The question here is which biaxial strain in the (0001) plane brings the volume per atom of WMoTe2S2 (P-6m2) to 20.9 Å³, with a tolerance of 0.1 Å³. The runs were done with PBE+D3(BJ) in VASP 6.6.1. We can run the calculations at -1.5, -0.75, 0, +0.75 and +1.5 %, and at no other settings.

Our first run is at 0 %. It yields 20.5 Å³. Because stretching a crystal usually gives it more volume, a value that is too low calls for +1.5 % next. This run gives 21.0 Å³. The result lies within the tolerance, and the search is done after two runs. An interpolation between the runs puts the exact value of 20.9 Å³ at about +1.200 %.